Screening crystals of space group I-4 for a chosen value of reflectance at 589 nm

The question is which of 9 crystals of space group I-4 has a reflectance at 589 nm of 17.1 % to within 0.8 %. The reflectance at 589 nm is obtained candidate by candidate from r2SCAN calculations in VASP.

Earlier calculations provide the minimum direct gap for each of the candidates, which we collect in the table below.

```json
[
  {"candidate": "CuAgHgSiSe4", "minimum direct gap (eV)": 0.16},
  {"candidate": "GeCO4", "minimum direct gap (eV)": 5.91},
  {"candidate": "Mg2SiSnAs4", "minimum direct gap (eV)": 1.55},
  {"candidate": "GeSnO4", "minimum direct gap (eV)": 3.64},
  {"candidate": "SiGeO4", "minimum direct gap (eV)": 5.50},
  {"candidate": "AlGaAg2Se4", "minimum direct gap (eV)": 1.28},
  {"candidate": "ZnCuAgSiSe4", "minimum direct gap (eV)": 0.71},
  {"candidate": "TiGeO4", "minimum direct gap (eV)": 4.95},
  {"candidate": "MgCuAgSiSe4", "minimum direct gap (eV)": 1.14}
]
```

Within crystals of space group I-4, those with a larger minimum direct gap have in earlier results mostly shown a lower reflectance at 589 nm, so the minimum direct gap serves as a guide when choosing among the candidates.

The search starts with Mg2SiSnAs4, for which the result is 36.0 %. Since the result is above the target, we turn to a crystal with a larger minimum direct gap, namely TiGeO4 (4.95 eV). It gives 6.7 %. The linear estimate from the last two results is a minimum direct gap of roughly 3.74 eV. Among those left, GeSnO4, at 3.64 eV, is nearest, and its calculation gives 6.9 %. After three runs, the search stops without finding the crystal it was meant to find. The rule behind the search and the values obtained so far place the wanted minimum direct gap between 1.55 eV and 3.64 eV, but no remaining candidate has a minimum direct gap in that range. Of the crystals computed, GeSnO4 came closest, with 6.9 %.